**Matching a set band gap among crystals with the zinc-blende structure**

The question is which of 12 crystals with the zinc-blende structure reaches a band gap of 1.421 eV, within 0.100 eV. Candidates are calculated one after another using LDA in FLEUR MaX-R8.1. Relaxation was done separately, with r2SCAN, ahead of these calculations.

Known mean atomic mass of each candidate:

```json
[
  {"candidate": "MgTe", "mean atomic mass (u)": 76.0},
  {"candidate": "BeSe", "mean atomic mass (u)": 44.0},
  {"candidate": "MnTe", "mean atomic mass (u)": 91.3},
  {"candidate": "YSe", "mean atomic mass (u)": 83.9},
  {"candidate": "CdTe", "mean atomic mass (u)": 120.0},
  {"candidate": "TaN", "mean atomic mass (u)": 97.5},
  {"candidate": "InP", "mean atomic mass (u)": 72.9},
  {"candidate": "MgO", "mean atomic mass (u)": 20.2},
  {"candidate": "InN", "mean atomic mass (u)": 64.4},
  {"candidate": "AlP", "mean atomic mass (u)": 29.0},
  {"candidate": "CdSe", "mean atomic mass (u)": 95.7},
  {"candidate": "InAs", "mean atomic mass (u)": 94.9}
]
```

For crystals with the zinc-blende structure, earlier calculations found a smaller band gap mostly where the mean atomic mass is higher. The next candidate is picked on that basis.

A first calculation for InN gives 0.000 eV.

That is below the target, so the next candidate should have a lower mean atomic mass: AlP, whose mean atomic mass is 29.0 u. It gives 1.458 eV.

This is the crystal sought, and the search ends.